This search targets a density of states near the Fermi level of 0.453 states/eV per atom, within 0.006 states/eV per atom, for ZnNiSn2 (P-3m1), varying the thickness of a film with (10-10) faces. All runs use LDA in CP2K. The calculations used structures previously relaxed with PBEsol. Calculations are available only at the following settings: 3.6, 7.2, 10.8 and 14.4 Å.

Run 1 is made at 14.4 Å and gives 0.436 states/eV per atom.

The first run used the extreme setting at one end of the available range, and its value was already too low. Only settings on one side of it could therefore raise the value, and the next run used 10.8 Å, which gave 0.452 states/eV per atom. The deviation from the target is within the tolerance. The search therefore ends.